For Sr3Hf2SnO9 (P-3m1), the question was at which biaxial strain in the (0001) plane its density would equal 7.246 g/cm³, within 0.010 g/cm³. It was answered with PET-OMAD-S calculations run in UPET 0.3.1. Runs were possible only at -1.6, -0.8, 0, +0.8 and +1.6 %.

The search began at 0 %, which gave 7.179 g/cm³. The value so far was too low. Since stretching a crystal usually lowers its density, the next run used -1.6 %, which gave 7.313 g/cm³. The straight line through the two latest points met the target at about -0.80 %. At -0.8 %, the nearest available setting, the result was 7.246 g/cm³. The result matched the target of 7.246 g/cm³ within the tolerance, and no further runs were made.